### Screening point defects in crystals that contain nitrogen by defect formation energy

Among 13 point defects in crystals that contain nitrogen, the one with a defect formation energy of 2.56 eV, within 0.20 eV, is sought. The defect formation energy is calculated for one candidate at a time, with PET-OMat-S in UPET.

The maximum shift of a host atom of each candidate is known from earlier calculations. The values are listed below.

| candidate | crystal structure | defect | max. shift of a host atom (Å) |
|---|---|---|---|
| AlGa6InN8 | P-42m | Ga vacancy (site 1 of 3), cell of 31 atoms | 0.3 |
| InAlN2 | R3m | Al-on-In antisite, cell of 28 atoms | 0.2 |
| ZrMoN2 | P-6 | Mo vacancy (site 2 of 3), cell of 35 atoms | 0.1 |
| SiGeSnN4 | Pm | Ge vacancy (site 1 of 2), cell of 27 atoms | 0.4 |
| Mg2SiGeN4 | P2_1 | Ge-on-Si antisite, cell of 32 atoms | 0.1 |
| In2PN | P-4m2 | In vacancy, cell of 31 atoms | 0.8 |
| GaAlN2 | R3m | Ga-on-Al antisite, cell of 28 atoms | 0.1 |
| YScN2 | P3m1 | N vacancy (site 1 of 6), cell of 35 atoms | 0.1 |
| Mg4Si3SnN8 | C2 | Mg-on-Si antisite (site 2 of 2), cell of 32 atoms | 0.3 |
| Al6P5N | P31m | Al vacancy (site 3 of 3), cell of 35 atoms | 1.0 |
| Fe8CN | Fm-3m | N vacancy, cell of 39 atoms | 0.1 |
| Ga3AlN4 | Cm | Ga vacancy (site 2 of 3), cell of 31 atoms | 0.2 |
| TiVCN | P4/mmm | N vacancy, cell of 31 atoms | 0.1 |

The choice is guided by earlier results for point defects in crystals that contain nitrogen. In these, a larger maximum shift of a host atom mostly went with a higher defect formation energy.

The first candidate is the Ge vacancy in SiGeSnN4. Its defect formation energy comes out as 8.45 eV. This is too high. So a crystal with a smaller maximum shift of a host atom is taken next: the Mo vacancy in ZrMoN2, with 0.1 Å. It gives 2.51 eV. With this crystal, the search is complete after two runs.